### Selecting from crystals with the rock-salt structure by band gap

Among 11 crystals with the rock-salt structure, one with a band gap of 15.1 eV (tolerance 0.4 eV) is sought. Candidates are calculated one after the other with GLLB-SC in GPAW. The crystal structures used here had been relaxed beforehand with r2SCAN. Known values of the mean atomic mass for the candidates are collected in this table.

| candidate | mean atomic mass (u) |
|---|---|
| MgS | 28.18 |
| SrS | 59.84 |
| CaSe | 59.52 |
| CaTe | 83.84 |
| NaF | 20.99 |
| PbS | 119.63 |
| LiF | 12.97 |
| KCl | 37.27 |
| RbBr | 82.69 |
| SrSe | 83.30 |
| CsF | 75.95 |

The choice of candidates is guided by earlier results for crystals with the rock-salt structure, in which a higher mean atomic mass mostly came with a smaller band gap.

A first calculation, for MgS, yields 5.4 eV.

That is below the target, so we choose LiF, whose mean atomic mass of 12.97 u is lower. It gives 15.2 eV.

This is the crystal that was looked for, so the search ends here.